The target is a maximum zone-centre phonon frequency without LO shift of 699.69 cm⁻¹ (within 4.00 cm⁻¹) for Ti2SnPbO6 (P4/mmm). Calculations with SevenNet-l3i5 in SevenNet locate the required pressure. We considered exclusively the values 0, 3, 6 and 12 GPa.

Initially, at 6 GPa, the value is 721.37 cm⁻¹. Above target after one run, the search continues at 3 GPa, with a result of 700.69 cm⁻¹. This value is within the tolerance, and the search stops here after two runs.